Search of crystals of space group P-4m2 for a wanted band gap

Among 15 crystals of space group P-4m2, one with a band gap of 0.608 eV, within 0.100 eV, was to be found. Candidates were calculated one at a time with revPBE in GPAW 26.7.0. Structural relaxation had been carried out beforehand with PBEsol.

Below, each candidate is given with its mean atomic mass, which was known in advance.

```
candidate,mean atomic mass (u)
TaAlO4,45.32
CdZnS2,60.48
LaTaO4,63.98
YTaO4,55.64
ScGaN2,35.67
LiCuPbN2,61.14
Mg3Cu8Pd,57.31
Zr3HfO8,48.35
GaInSb2,107.02
ScAlN2,24.99
ScInN2,46.95
Mn2FeNi4Pd,63.36
Al2BiSb,96.18
Al2BiAs,84.47
Ge2SnPb,117.79
```

The candidates were chosen with the help of earlier results for crystals of space group P-4m2, in which a higher mean atomic mass mostly goes together with a smaller band gap.

The first calculation was done for ScGaN2 and gave a band gap of 2.044 eV. The result exceeded the target, and LaTaO4, whose mean atomic mass was 63.98 u, was chosen for its higher mean atomic mass. It gave 2.079 eV. The result for LaTaO4 moved away from the target, against the rule of thumb, so the mean atomic mass is not all that counts. The search was continued. To bring the result down, Al2BiSb was taken next, as its mean atomic mass of 96.18 u is higher. It gave 0.660 eV. This lies within the tolerance, and the search was stopped after three runs, with this crystal as the result.